We want to find the pressure at which FePd (P4/mmm) has a lattice parameter c of 3.85 Å, to within 0.01 Å. The calculations use MEAM in LAMMPS. Only the settings 0, 2.5, 5, 7.5 and 10 GPa can actually be computed here.

A first run at 5 GPa comes out at 3.79 Å.

The current value is too low. From physics, pressure usually shortens the lattice parameters, so the search moves on to 2.5 GPa. The result is 3.82 Å.

A straight line through the last two runs reaches the target at about 0.0 GPa. The nearest available setting is 0 GPa, and it gives 3.85 Å.

This lands close enough to 3.85 Å, and we stop.